At which biaxial strain in the (0001) plane does the mean nearest-neighbour distance of VMo3S8 (P-6m2) come to 2.389 Å, within 0.001 Å? This was determined from rev-vdW-DF2 calculations in VASP. Only the settings -1.5, -0.75, 0, +0.75 and +1.5 % are accessible in the present set of runs.

A first calculation at 0 % results in 2.394 Å.

At this stage the result was too high. It is known that stretching a crystal usually moves its atoms apart, so -0.75 % was chosen next, giving 2.389 Å.

The result agrees with the target of 2.389 Å within the tolerance, so the search stopped here.